Among 9 crystals of space group P-3m1, one is wanted with a bulk modulus of 215.27 GPa, give or take 7.00 GPa. The bulk modulus comes from MACE-MPA-0 calculations in MACE, run for one candidate at a time. From earlier calculations, the candidates have the following values of volume per atom.

| candidate | volume per atom (Å³) |
|---|---|
| ScInAg2O4 | 14.9 |
| Rb4AuRhC4 | 26.7 |
| ScAl3O6 | 10.0 |
| In2AgAu2 | 22.1 |
| La2SeO2 | 20.9 |
| In3Au2 | 24.0 |
| TaW2MoN4 | 10.2 |
| Ba2Sr7 | 56.0 |
| Ba3HfTi2O9 | 13.7 |

For crystals of space group P-3m1, earlier results point to a simple pattern: the volume per atom and the bulk modulus tend to move in opposite directions. A larger volume per atom mostly means a lower bulk modulus, and the choice follows from that.

1. The first crystal calculated is TaW2MoN4. Its bulk modulus is 423.16 GPa.
2. Too high. Moving to a larger volume per atom, the next choice is Rb4AuRhC4 (26.7 Å³), which yields 35.28 GPa.
3. From a straight line through the last two points, the target corresponds to a volume per atom of roughly 19.0 Å³. Among the remaining crystals, La2SeO2 with 20.9 Å³ comes closest. It gives 90.07 GPa.
4. That is too low, so the next candidate has a smaller volume per atom: Ba3HfTi2O9, with 13.7 Å³. It gives 163.49 GPa.

After four runs, the search ends without a match. The results so far and the rule that guided the search point to a volume per atom between 10.2 Å³ and 13.7 Å³, but none of the untried candidates falls in that range. The closest result was that of Ba3HfTi2O9, at 163.49 GPa.